At which pressure does the mean nearest-neighbour distance of GeSb2Te2Se2 (R-3m) reach 2.887 Å, within 0.001 Å? We answer this with PBEsol calculations in CP2K. Runs can be performed at 0, 0.5, 1 and 2 GPa, but not at any intermediate setting.

At 0.5 GPa, the first result is 2.902 Å. The value we have is too high, and pressure usually brings the atoms closer together. This places the next run at 1 GPa, which returns 2.897 Å. By a linear estimate the target lies near 2.00 GPa. The nearest setting we can use is 2 GPa, which gives 2.887 Å. This is within the tolerance, so the search ends here after three runs.

Here is the full list of runs, in the same order as they were made.

```
pressure (GPa),mean nearest-neighbour distance (Å)
0.5,2.902
1,2.897
2,2.887
```